**Matching a target elastic constant C33 within a set of crystals that contain carbon**

Among 11 crystals that contain carbon, we look for one with an elastic constant C33 of 400 GPa, within 20 GPa, calculating the elastic constant C33 with PBEsol in VASP for one candidate at a time. Earlier calculations give the formation energy for every candidate, as summarised in the following table.

| candidate | structure | formation energy (eV/atom) |
|---|---|---|
| Nb2WCN2 | P-6m2 | −0.777 |
| SrCN2 | R-3m | −0.913 |
| TiTa3C4 | P4/mmm | −0.768 |
| Si2GeC3 | I-4m2 | −0.053 |
| Si5C | I-4m2 | 0.226 |
| Nb6C5N | P-31m | −0.691 |
| Si2PbC3 | P6_3mc | 0.530 |
| ZnCN2 | R-3m | −0.056 |
| TaNb2CN2 | P3m1 | −1.027 |
| Rb2PtC2 | P-3m1 | −0.025 |
| Hf2TaC3 | I4/mmm | −0.937 |

For crystals that contain carbon, earlier results indicate that the elastic constant C33 is mostly lower where the formation energy is higher. We rely on this when choosing candidates.

The first candidate is Si2GeC3, with an elastic constant C33 of 361 GPa. The result falls short of the target, which points to a lower formation energy. We therefore take ZnCN2 (−0.056 eV/atom) and obtain 413 GPa. The result falls within the tolerance, so this is the crystal the search was after.